## Determination of the pressure at which TaS2 (R3m) attains a specified lattice parameter a

The pressure at which the lattice parameter a of TaS2 (R3m) reaches 3.3131 Å, within 0.0010 Å, is sought. It is determined by calculations with r2SCAN+D3(BJ) in VASP. Only the settings 0, 0.5, 1 and 2 GPa can be used for runs.

The first run, at 2 GPa, gives 3.3013 Å.

So far the value is too low. It is known that pressure usually shortens the lattice parameters, and the search is therefore moved to 0.5 GPa, where 3.3157 Å results.

From a straight line through the two latest points, the target is expected at about 0.77 GPa. A run at 1 GPa, the nearest possible setting, gives 3.3107 Å.

A setting that meets the tolerance is not found. The target, 3.3131 Å, is bracketed by the results for the neighbouring settings 0.5 GPa and 1 GPa. The closer of these is 1 GPa, which gives 3.3107 Å. An estimate of about 0.76 GPa for the setting that would reach the target is obtained by linear interpolation.